Screening crystals with the cubic Laves structure by their linear thermal expansion coefficient at 300 K

We are looking for a crystal among 13 crystals with the cubic Laves structure whose linear thermal expansion coefficient at 300 K is 4.4 ×10⁻⁶/K to within 0.6 ×10⁻⁶/K. The linear thermal expansion coefficient at 300 K is calculated for one candidate after another, using PET-OMAD-S in UPET. The table below lists the bulk modulus for each candidate, taken from earlier calculations.

```
candidate  bulk modulus (GPa)
NaZn2                      40
LaAl2                      62
YNi2                      122
BaPd2                      81
HfW2                      215
Cu2Pt                     202
KBi2                       30
LaNi2                     111
Au2Bi                     120
CaPd2                     104
ScNi2                     146
NaAg2                      55
HfNi2                     173
```

Our choice was guided by earlier results for crystals with the cubic Laves structure, which show that those with a higher bulk modulus mostly have a smaller linear thermal expansion coefficient at 300 K.

We begin the search with Au2Bi and obtain a linear thermal expansion coefficient at 300 K of 19.3 ×10⁻⁶/K.

That lies above the target, so we move to Cu2Pt, which has a higher bulk modulus of 202 GPa. The calculation gives 13.9 ×10⁻⁶/K.

Since we are above the target, we look for a higher bulk modulus. For HfW2 it is 215 GPa, and the result is 4.4 ×10⁻⁶/K.

With this result the crystal meets the requirement, and the search stops.